**Which pressure brings Mg2TiGeO6 (R3) to the wanted mean nearest-neighbour distance?**

The task is to find the pressure that brings the mean nearest-neighbour distance of Mg2TiGeO6 (R3) to 1.857 Å, within 0.002 Å. Calculations with r2SCAN in VASP 6.6.1 answer it. We restrict the search to 0, 5, 10, 15 and 20 GPa, since the setup allows runs at these settings only.

We start at 0 GPa and get 1.903 Å. The result so far is too high. Since pressure usually brings the atoms closer together, the search moves to 10 GPa, which gives 1.879 Å. Drawing a straight line through the last two results, we expect the target at about 19.2 GPa. The closest setting we can use is 20 GPa, which gives 1.858 Å. This falls within the tolerance, which completes the search in three runs.